### A target band gap among crystals that contain nitrogen

Which of these 8 crystals that contain nitrogen reaches a band gap of 4.81 eV, within 0.10 eV? We find out by running revPBE in ABINIT on one candidate after another. Before these calculations, the crystal structures were relaxed with a different method, PBE.

Each candidate's mean atomic mass is known in advance, and the table lists it.

| candidate | structure | mean atomic mass (u) |
|---|---|---|
| AlN | NiAs type | 20 |
| Sc3GaN4 | Pm | 33 |
| Si5GeN8 | Pm | 23 |
| YAlN2 | P3m1 | 36 |
| Mg4SiGe2SnN8 | P1 | 31 |
| InAlN2 | P3m1 | 42 |
| AlN | wurtzite | 20 |
| AlGa2N3 | P3m1 | 35 |

Earlier results for crystals that contain nitrogen show that those with a higher mean atomic mass mostly have a smaller band gap. We use this to guide the choice.

1. First up is YAlN2, with a band gap of 2.00 eV.
2. The value is too low. Going to a lower mean atomic mass, the next candidate is AlN (NiAs type) at 20 u, giving 4.78 eV.

That matches 4.81 eV within the tolerance, so this crystal is our answer.